### MoTe2 (P6_3/mmc): adjusting number of layers to reach a chosen band gap

At which number of layers does MoTe2 (P6_3/mmc) have a band gap of 0.881 eV, within 0.010 eV? We answer this question with PBEsol calculations in GPAW. The crystal structures come from an earlier relaxation with r2SCAN+rVV10. The calculations are possible at 1, 2, 3 and 4 layers and at no other setting.

We begin with a run at 4 layers, which gives 0.832 eV. I start at one end of the range, and the result falls short. This leaves settings on one side only. With 2 layers, the value becomes 1.030 eV. Because one result at 2 layers and one at 4 layers enclose the target, we place the next run at 3 layers, between them, which gives 0.879 eV. The search stops here, with three runs in total, because this value matches 0.881 eV closely enough.